# Looking through crystals of space group I-42m for a given band gap

The task is to find, among 8 crystals of space group I-42m, one with a band gap of 2.82 eV (within 0.09 eV). Candidates are calculated one by one using PBEsol in VASP 6.6.1. For reference, the table below gives the mean nearest-neighbour distance of the candidates, taken from earlier calculations.

```
candidate   mean nearest-neighbour distance (Å)
Rb2KNbO8                                 1.8486
Ca2InAgSe4                               2.6597
Cu2ZnSnSe4                               2.4204
Li4TiS4                                  2.3418
NaTi2BiO6                                2.0505
In4As3P                                  2.5880
NiSi3P4                                  2.1908
Al4Sb2AsP                                2.4806
```

In earlier results for crystals of space group I-42m, the band gap was mostly smaller where the mean nearest-neighbour distance was larger. This helps decide which candidate to try.

The first candidate is NiSi3P4. Its band gap comes out at 0.27 eV. The result is too low. We move to Rb2KNbO8, whose mean nearest-neighbour distance is smaller at 1.8486 Å, and get 2.84 eV. This is the one. No further candidates are needed.